Finding the biaxial strain in the (001) plane that gives Cu2ZnSnS4 (I-4) a target band gap

The task was to determine at which biaxial strain in the (001) plane Cu2ZnSnS4 (I-4) has a band gap of 0.36 eV to within 0.01 eV. I answered it with r2SCAN runs in GPAW. The available settings are limited to 0, +1, +2 and +3 %, and I have no runs at any other value.

At 0 %, the first result was 0.49 eV. I started at the end of the available range and got a value that was too high. That leaves only the settings on one side, and I continued with +2 %, which gave 0.40 eV. From a straight line through the last two runs I expected the target near +2.9 %. The run at +3 %, the nearest setting, gave 0.36 eV. The result lies within the tolerance of the target, so no further runs are needed.